# Selection of a crystal with a required effective electron mass from crystals of four elements

The question addressed here is which of 11 crystals of four elements reaches an effective electron mass of 0.463 mₑ, with a tolerance of 0.010 mₑ. It is answered by calculating the effective electron mass with PBE+D3(BJ) in GPAW, candidate by candidate. The calculations start from structures that had already been relaxed at the PBE level. The table below shows the minimum direct gap of each candidate, as obtained in earlier calculations.

\begin{tabular}{lrr}
\hline
candidate & structure & minimum direct gap (eV) \\
\hline
AlGa7As5P3 & Cm & 0.80 \\
Al2InAsP2 & P3m1 & 0.94 \\
Ga3In3As2P4 & Cm & 0.31 \\
Al2Ga4As3P3 & Cm & 1.02 \\
ZnAl4CdO8 & F-43m & 3.10 \\
NaMgBO3 & C2/c & 3.65 \\
Al6SbAs3P2 & Cm & 1.33 \\
Cd6TeSe2S3 & P31m & 0.50 \\
AlGa5As3P3 & Pm & 1.00 \\
Al5Sb2As2P & Cm & 0.92 \\
AlB2AsP2 & P3m1 & 1.40 \\
\hline
\end{tabular}

Among crystals of four elements, earlier results indicate that a larger minimum direct gap mostly goes with a larger effective electron mass. The choice of candidates follows this trend.

The first candidate is AlGa7As5P3, whose effective electron mass comes out as 0.058 mₑ.

Too low. The search turns to NaMgBO3, whose minimum direct gap of 3.65 eV is larger, and finds 0.465 mₑ.

The deviation from the target is within the tolerance, which identifies this crystal as the one sought.